Here we search for a minimum direct gap of 2.1 eV, within 0.2 eV, among 15 crystals of three elements. Candidates are calculated one at a time with PBEsol in the unnamed code.

The following table shows the formation energy for all candidates, known from earlier calculations.

| candidate | structure | formation energy (eV/atom) |
|---|---|---|
| MgZn4O5 | I-4 | -1.700 |
| SrMg2As2 | P-3m1 | -0.962 |
| Ba5SeS4 | C2/m | -2.139 |
| Li2SO4 | P2_1/c | -1.987 |
| LiInTe2 | I-42d | -0.579 |
| InPbI3 | Cmcm | -0.716 |
| Ca5ZnO6 | Amm2 | -2.662 |
| ZrSi3O8 | P-4m2 | -2.900 |
| HfTiS4 | P-4m2 | -1.192 |
| Ag4SO | P-43m | -0.021 |
| Al2SiO5 | Cmcm | -2.932 |
| Th2CeO6 | Immm | -3.808 |
| K3I2Cl | P-3m1 | -1.738 |
| GaAlSb2 | Pmn2_1 | -0.110 |
| LuCN | C2/m | -0.569 |

Earlier results for crystals of three elements show that those with a higher formation energy mostly have a smaller minimum direct gap. We use this to guide the choice.

We start with LuCN. Its minimum direct gap is 1.0 eV.

Too low. Next is HfTiS4, whose formation energy is lower, at -1.192 eV/atom. Its result is 0.3 eV.

The result for HfTiS4 moved away from the target, against the rule of thumb. So the formation energy is not all that counts. We continue the search. Since we are below the target, we move to a lower formation energy and try Ba5SeS4, with a formation energy of -2.139 eV/atom. This gives 2.1 eV.

This lies within the tolerance of the target, so we have found our crystal.